## Finding the biaxial strain in the (001) plane that gives GaN (rock salt) a target mean nearest-neighbour distance

We ask at which biaxial strain in the (001) plane the mean nearest-neighbour distance of GaN (rock salt) reaches 2.04 Å, within 0.01 Å. We answer this with PBE calculations in Quantum ESPRESSO. Calculations are available only at -4.5, -3, -1.5 and 0 %.

Our first run uses 0 % and returns 2.14 Å. The result to date is too high. The next step follows from the fact that stretching a crystal usually moves its atoms apart. Setting -1.5 % gives 2.10 Å. The last step went the right way but not far enough. We continue to -3 %. It gives 2.07 Å. The last two runs define a straight line. This line meets the target at about -4.5 %. We use -4.5 %, the nearest available setting, and obtain 2.04 Å. This agrees with the target within the tolerance, and the search ends.